## Finding the biaxial strain in the (010) plane that gives ZrHfW2P4 (Pmm2) a chosen density

The aim is to find the biaxial strain in the (010) plane that brings the density of ZrHfW2P4 (Pmm2) to 9.895 g/cm³, to within 0.010 g/cm³. Calculations use PBE in CP2K 2026.2. We can run at -2.25, -1.5, -0.75 and 0 % only.

First, at 0 %: 9.730 g/cm³. So far the result is too low. Given that stretching a crystal usually lowers its density, −1.5 % is the natural next step, and it gives 9.898 g/cm³. Since this falls within the tolerance, no further run is needed. By interpolation, the setting for exactly 9.895 g/cm³ is about −1.473 %.